We seek the biaxial strain in the (010) plane that brings the volume per atom of ZrTi3O8 (Cm) to 12.51 Å³, within 0.02 Å³, using PBEsol calculations in VASP 6.6.1. Runs can be made only at 0, +1, +2 and +3 %.

First result, at +1 %, is 12.21 Å³.

Result so far: too low. Known relation: stretching a crystal usually gives it more volume. Next setting accordingly: +2 %. Value: 12.35 Å³.

By a straight line through the last two points, the target lies at about +3.1 %. Next run at +3 %, the nearest possible setting, gives 12.50 Å³.

That meets the target of 12.51 Å³ within the tolerance, so no further run is needed.

Summary of runs in the sequence carried out:

```
strain (%)  volume per atom (Å³)
1                          12.21
2                          12.35
3                          12.50
```